To find a Young's modulus of 54.1 GPa within 9.0 GPa among 9 crystals of three elements, we calculated the candidates one at a time with GFN1-xTB in tblite. From earlier calculations, the candidates have the following values of mean nearest-neighbour distance:

```
candidate,structure,mean nearest-neighbour distance (Å)
Si5PbN8,Pm,1.78
Si14GeSn,P-4m2,2.43
AlInP2,P-4m2,2.44
Si2Ge3Sn,Imm2,2.48
B2PN,Ima2,1.71
Si2Ge3C5,Cm,1.85
In2AsP,Cm,2.59
ZnPb3Se4,R-3m,2.90
HfSi4C5,P3m1,1.95
```

Earlier results for crystals of three elements show that those with a larger mean nearest-neighbour distance mostly have a lower Young's modulus. This helps decide which candidate to try next.

The search begins with Si5PbN8, at 164.2 GPa. Since that is too high, we pick HfSi4C5, whose mean nearest-neighbour distance is larger at 1.95 Å. Its result is 124.2 GPa. The result is above the target, so the next candidate should have a larger mean nearest-neighbour distance. Si14GeSn, with 2.43 Å, comes out at 106.8 GPa. Too high. We move to a larger mean nearest-neighbour distance and try In2AsP (2.59 Å), which gives 51.3 GPa. So this is the crystal we were looking for.